This page records a search for the share of Al replaced by Ga that brings the volume per atom of Al4PN3 (Pm) to 12.7 Å³ (tolerance 0.1 Å³), using r2SCAN as implemented in VASP. Calculations are available only at 0, 25, 50, 75 and 100 %.

The value obtained at 100 %, the starting point, is 13.4 Å³. With the first run at the outermost setting and its value too high, only settings on the opposite side are left to consider. The next run, at 50 %, gives 12.9 Å³. Fitting a straight line to the two most recent points suggests about 30 %. The closest setting that can be used is 25 %, where the result is 12.7 Å³. The tolerance is satisfied with this run, which concludes the search after three runs.